Target: a density of 7.352 g/cm³ for LaGaO3 (Imma), within 0.009 g/cm³. Setting varied: biaxial strain in the (010) plane. Method: PBEsol in the unnamed code. The data set covers -0.75, 0, +0.75 and +1.5 % and no other settings.

The first run, at 0 %, gives 7.290 g/cm³. So far the result is too low. We know that stretching a crystal usually lowers its density. This points to -0.75 %, which gives 7.347 g/cm³. That is within the tolerance. In total the search took two runs.